The aim is to find the pressure at which ZrTeH2O6 (R-3) has a density of 6.13 g/cm³ (within 0.02 g/cm³), using r2SCAN calculations carried out with VASP 6.6.1. Only the settings 0, 4, 8 and 16 GPa were accessible in the calculations.

At 0 GPa, the initial value is 5.74 g/cm³. Because pressure raises the density, a result that is too low points to 8 GPa as the next setting. That run gives 5.94 g/cm³.

Next, 16 GPa is chosen as the available setting nearest to 15.6 GPa, where a straight line through the last two results meets the target. It gives 6.12 g/cm³. This lies within the tolerance, so the search ends here.